Dependence of the uniaxial stress of ZnCd4SeS4 (Cm) on strain along [010] under uniaxial stress

The aim is the strain along [010] under uniaxial stress giving ZnCd4SeS4 (Cm) a uniaxial stress of -0.698 GPa, within 0.100 GPa, found by PBEsol calculations in GPAW. Results are available solely for -2.4, -1.2, +1.2 and +2.4 %.

Initially, at -2.4 %, the value is -1.356 GPa.

The value so far is too low. Since more stretching needs more tensile stress, the next run uses +1.2 %, which gives 0.646 GPa.

A straight line through the last two runs reaches the target at about -1.2 %, and the nearest available setting, -1.2 %, gives -0.666 GPa.

This meets the target within the tolerance and concludes the search.